Search among films that contain lithium for a target ionisation energy

The ionisation energy was to come to 9.49 eV, within 0.10 eV, for one of 15 films that contain lithium. The candidates were calculated singly with HSE06@PBE in GPAW 26.7.0. Before these calculations, the structures had been relaxed with PBEsol.

The candidates, with their band gap from earlier calculations, were as follows.

```
candidate,crystal structure,film,band gap (eV)
LiF(001),rock salt,4.0 Å,8.70
NaLi2H3(10-10),P-3m1,13.1 Å,3.79
LiAlS2(11-20),P3m1,5.6 Å,3.99
LiSiNO(100),Pca2_1,5.2 Å,4.81
NaLiAl2Se4(100),C222_1,9.1 Å,2.04
NaLiGa2Te4(100),I-4,10.1 Å,2.33
LiGaO2(001),P4_12_12,9.6 Å,4.38
LiAlO2(001),P4_12_12,7.8 Å,5.45
LiTaO3(11-20),R3c,10.3 Å,5.31
Li2NbBiO6(11-20),R-3,5.2 Å,2.66
Na3LiS4(11-20),P-6m2,6.5 Å,2.30
Li2PdO2(010),Immm,3.8 Å,3.00
Na2Li3F5(001),–,"10 Å, Na at the surface",7.51
Li3Ag2I5(001),–,"15 Å, Ag at the surface",1.91
LiBr(001),rock salt,13.5 Å,6.07
```

For films that contain lithium, a larger band gap had mostly gone with a higher ionisation energy in earlier results, and this was used to decide which candidate to try.

First, LiAlS2(11-20) was calculated: 7.09 eV. The value was below the target. A larger band gap was needed, and Na2Li3F5(001), at 7.51 eV, gave 8.19 eV. This was too low, so a crystal with a larger band gap came next: LiF(001), whose band gap was 8.70 eV. It gave 9.46 eV. The search closed with LiF(001), whose value of 9.46 eV met the target of 9.49 eV.